# How the biaxial strain in the (001) plane controls the density of BAsO4 (I-4)

In this exercise we ask at which biaxial strain in the (001) plane the density of BAsO4 (I-4) reaches 3.51 g/cm³, within 0.01 g/cm³. We answer the question with PET-OMat-S calculations in UPET 0.3.1. The calculations in this exercise can only be run at the following settings: -3, -1.5, 0, +1.5 and +3 %.

The first calculation, at 0 %, yields 3.44 g/cm³. Our current result is too low, and we know that stretching a crystal usually lowers its density. This tells us which side of the range to search, and the next run, with -1.5 %, gives 3.51 g/cm³. This meets the target of 3.51 g/cm³ within the tolerance, and the search is complete.